Calculations with PET-OMAD-S in UPET are used, one candidate at a time, to find which of 14 crystals that contain osmium has an entropy at 298 K of 34 J/(K·mol of atoms) to within 1 J/(K·mol of atoms). Each candidate's mean atomic mass is known in advance, as the following table shows.

| candidate | mean atomic mass (u) |
|---|---|
| Al2CoOs (P4/mmm) | 75.78 |
| YOs2Si2 (I4/mmm) | 105.11 |
| Os7Re (P-6m2) | 189.73 |
| TiOs (CsCl type) | 119.05 |
| LuOs2Si2 (I4/mmm) | 122.32 |
| Ru3OsSi4 (Im-3m) | 75.72 |
| LiOsO3 (R3c) | 49.03 |
| Nb3Os (Pm-3n) | 117.24 |
| Al4RuOs (Cmmm) | 66.54 |
| OsTe2 (Pa-3) | 148.48 |
| Al8Ru3Os (Immm) | 59.11 |
| OsO2 (rutile) | 74.08 |
| LaOs2Si2 (I4/mmm) | 115.11 |
| OsAsS (P2_1/c) | 99.07 |

Earlier results for crystals that contain osmium show that those with a higher mean atomic mass mostly have a higher entropy at 298 K. This guides the choice among the candidates.

Starting with LaOs2Si2, the calculation gives 31 J/(K·mol of atoms). With the value too low, OsTe2 follows, having a higher mean atomic mass of 148.48 u. It gives 34 J/(K·mol of atoms). Since the result is close enough to the target of 34 J/(K·mol of atoms), this is the crystal sought, found after two runs.